The search covers 15 crystals of four elements. The goal is a minimum direct gap of 4.58 eV, within 0.20 eV. One by one, candidates get a TASK calculation in GPAW 26.7.0. Before these calculations, the structures had been relaxed with PBEsol.

One property is known from the start: the mean atomic mass. The table lists it for every candidate.

```
candidate   structure  mean atomic mass (u)
Ba2TaBiO6       Fm-3m                  76.1
Sr2HfTiO6       Fm-3m                  49.8
Mg2ZnHgTe4         Cm                 103.1
Al2GaAs2P        P3m1                  50.8
HfSi2SnO8       I-4m2                  40.1
Sr2ZrTiO6        Pmm2                  41.0
Zr2HfTiO8       I-42m                  44.7
BaAlGeH          P3m1                  59.5
K2TaNbO6       P4/mmm                  44.8
ZrZn2SiO6          R3                  34.6
Cd4TeSe2S        P3m1                  95.9
In3AuP2Te2      P-4m2                 107.3
Ca2ZrTiO6       Fm-3m                  31.5
ZnHgTeSe         Pmm2                 118.1
Zr2HfSnO8       I-42m                  50.6
```

A rule of thumb guides the next pick. In earlier results for crystals of four elements, those with a higher mean atomic mass mostly have a smaller minimum direct gap.

Cd4TeSe2S comes first. It gives 1.39 eV. To bring the value up, we need a lower mean atomic mass. ZrZn2SiO6 has 34.6 u and gives 5.29 eV. Draw a straight line through the last two points. It reaches the target at a mean atomic mass of roughly 45.8 u. K2TaNbO6, at 44.8 u, is the closest match left. It gives 2.85 eV. Fitting a straight line to the last two results gives a mean atomic mass of about 37.6 u. So HfSi2SnO8 is next, at 40.1 u. Its result is 4.60 eV. This crystal is the one that was sought, and the search stops.